Using PET-OMAD-S in UPET 0.3.1, the volume per atom of PdIr3SiGe (Pmma) is calculated at several values of the pressure until it comes to 13.44 Å³, within 0.03 Å³. Only the following settings can be run: 0, 3, 6, 9 and 12 GPa.

The first run, at 0 GPa, gives 14.10 Å³. The value so far is too high. Since pressure lowers the volume per atom, the next setting should lie on the side that corrects this, so the next run uses 6 GPa. It gives 13.75 Å³.

A linear estimate through the two latest runs points to about 11.3 GPa. Taking the nearest setting, 12 GPa, we obtain 13.45 Å³. This is within the tolerance, so the search stops here.